Finding the biaxial strain in the (001) plane that gives LaAlO3 (cubic perovskite) the wanted mean nearest-neighbour distance

I looked for the biaxial strain in the (001) plane that brings the mean nearest-neighbour distance of LaAlO3 (cubic perovskite) to 2.0652 Å, within 0.0008 Å, using PBE in VASP. The calculations can only be done at -0.8, 0, +0.8 and +1.6 %. Any answer has to come from that set.

At 0 %, the first calculation comes out at 2.0628 Å.

The value so far is too low. Since stretching a crystal usually moves its atoms apart, the next setting to try is +1.6 %, which gave 2.0673 Å.

Drawing a straight line through the last two results puts the target at roughly +0.85 %. The closest available setting, +0.8 %, gives 2.0650 Å.

Good enough, as it's inside the tolerance, and the search ends there.